At which share of P replaced by As does the mean nearest-neighbour distance of SnP (rock salt) reach 2.91 Å, within 0.01 Å? Calculations with SevenNet-0 in SevenNet answer this. We can compute results at 0, 25, 50, 75 and 100 %, and at no other setting.

At 50 %, the first run yields 2.84 Å.

This value is too low. With only one run, the direction is open. A second run at 100 % gives 2.91 Å. The result lies within the tolerance. No further runs are needed.